Task: among 13 crystals that contain phosphorus, find one with a volume per atom of 19.98 Å³, within 0.60 Å³. Method: SCAN. Program: VASP. One candidate per run. The mean atomic mass is already known for each candidate:

| candidate | mean atomic mass (u) |
|---|---|
| GaInAsP (Pmn2_1) | 72.6 |
| In2PN (P3m1) | 68.7 |
| Zn2PbSbP (P4mm) | 98.1 |
| Ga3InP4 (P-43m) | 56.0 |
| Y2AsP (P4/mmm) | 70.9 |
| Ca2SnPBr3 (P4/mmm) | 67.1 |
| YP (rock salt) | 59.9 |
| GaIn5As3P3 (Cm) | 80.1 |
| TaVP2 (Imm2) | 73.5 |
| Cs2PbPBr (Cmmm) | 116.8 |
| In3AsPN (P3m1) | 77.4 |
| Mo3P2C (R32) | 60.3 |
| ZnAlPS (R3m) | 38.8 |

The choice uses a trend seen before in crystals that contain phosphorus. Crystals of this kind with a higher mean atomic mass mostly have a larger volume per atom.

The search starts with Cs2PbPBr. Result: 43.12 Å³. Above the target. Next candidate: Ga3InP4, with a lower mean atomic mass of 56.0 u. Result: 21.42 Å³. The last result is too high, so the search moves to a lower mean atomic mass. ZnAlPS (38.8 u) gives 19.89 Å³. It meets the target of 19.98 Å³ within the tolerance. The search stops after three runs.